The question addressed here is at which shear strain ε_xy the shortest interatomic distance of Pd (fcc) equals 2.735 Å to within 0.003 Å. Calculations with PBEsol in the unnamed plane-wave code are used to answer it. The available runs are restricted to the settings 0, +0.29, +0.57, +0.86, +1.14, +1.43, +1.71 and +2 %.

Starting at 0 %, the calculation returns 2.742 Å. Because the initial run was made at the extreme setting and its value was too high, the search could continue in one direction only. At +0.57 % the value is 2.726 Å. From the last two runs, a linear estimate puts the target at approximately +0.25 %. The next run is therefore at +0.29 %, the nearest setting available, and gives 2.734 Å. This lies within the tolerance, and the search is complete after three runs.